We search 12 crystals that contain scandium for a formation energy of −2.188 eV/atom. The tolerance is 0.100 eV/atom. Candidates are calculated one after the other with PBEsol in GPAW.

Earlier calculations provide the following values of mean nearest-neighbour distance.

| candidate | mean nearest-neighbour distance (Å) |
|---|---|
| Sc2GeTeSeS2 (Imm2) | 2.5781 |
| La2ScIn9 (P-3m1) | 3.1865 |
| ScTaInC (P-6m2) | 2.4142 |
| YScN2 (C2) | 2.2735 |
| Sc4Te (P-42_1c) | 2.8641 |
| YSc2F9 (Cmmm) | 2.0262 |
| ScZn2CuS4 (I-42m) | 2.3203 |
| Ca2Mg2ScHfGe4 (Amm2) | 2.7186 |
| LuScO3 (P3m1) | 2.1445 |
| Sc2FeBiO6 (Cm) | 1.9379 |
| ScTaPt2 (Amm2) | 2.6823 |
| Sr2ScTaO6 (P4/mmm) | 2.1285 |

This trend holds for crystals that contain scandium in earlier results: a larger mean nearest-neighbour distance mostly means a higher formation energy. It guides the next choice. The first candidate is ScTaPt2. Its formation energy comes out at −0.857 eV/atom. This is too high, so a crystal with a smaller mean nearest-neighbour distance is next: ScZn2CuS4, with 2.3203 Å. It gives −0.987 eV/atom. Since the value is too high, we try Sc2FeBiO6. Its mean nearest-neighbour distance of 1.9379 Å is smaller. The result is −2.245 eV/atom. The result is close enough to −2.188 eV/atom, so this is the crystal looked for.